Using vdW-DF-cx in VASP 6.6.1, I searched for the thickness of a film with (110) faces that brings the density of states near the Fermi level of InAs (rock salt) to 0.567 states/eV per atom, within 0.010 states/eV per atom. All structures come from an earlier relaxation with r2SCAN, and I used them as they were. Runs can be done at 4, 8, 12 and 16 Å and at no other setting.

The first run, at 4 Å, gave 0.365 states/eV per atom. Starting from the extreme setting gave a result below the target, so there was only one direction left to go. I moved to 12 Å, and the result was 0.561 states/eV per atom. Since this lies within the tolerance, no further runs were needed. The search took two runs in total.